The search covers 14 films with (100) faces, with a net spin moment per atom of 0.5 μB, within 0.1 μB, as the aim. One candidate at a time is calculated with PBEsol in GPAW. The table below lists the density of states near the Fermi level of every candidate, taken from earlier calculations.

| candidate | crystal structure | film | DOS within 0.2 eV of the Fermi level (states/eV per atom) |
|---|---|---|---|
| CsMnP(100) | P4/nmm | 9.5 Å | 0.7 |
| FeNi3(100) | Pmmn | 4.0 Å | 1.3 |
| TaVO4(100) | Cmmm | 9.8 Å | 0.4 |
| CaMnFeAs2(100) | I-4m2 | 3.8 Å | 0.7 |
| Fe2CoNi(100) | Pmma | 5.3 Å | 1.2 |
| RbZrFeAs2(100) | I-4m2 | 8.4 Å | 0.6 |
| Fe5Ni2(100) | C2/m | 8.2 Å | 1.2 |
| LaMnRuSi2(100) | I-4m2 | 8.1 Å | 0.6 |
| MgMnGe(100) | P4/nmm | 9.6 Å | 0.7 |
| Ru3W3S2O10(100) | – | 10 Å, S at the surface | 0.4 |
| CoRuSiGe(100) | P2_1 | 13.9 Å | 0.6 |
| MnCoSi(100) | Pnma | 8.4 Å | 0.8 |
| CaMnSi(100) | P4/nmm | 7.8 Å | 0.6 |
| CoNiCu(100) | Imm2 | 6.1 Å | 1.3 |

The choice is guided by earlier results for films with (100) faces, in which the net spin moment per atom is mostly larger where the density of states near the Fermi level is higher.

1. The calculation for CaMnFeAs2(100), taken first, yields 1.0 μB.
2. Since the result lies above the target, the next candidate should have a lower density of states near the Fermi level. The choice is TaVO4(100) (0.4 states/eV per atom), giving 0.3 μB.
3. Since the result is too low, RbZrFeAs2(100) is taken next, with its higher density of states near the Fermi level of 0.6 states/eV per atom. It gives 0.5 μB.

This is the crystal in question, and no further candidates need be examined.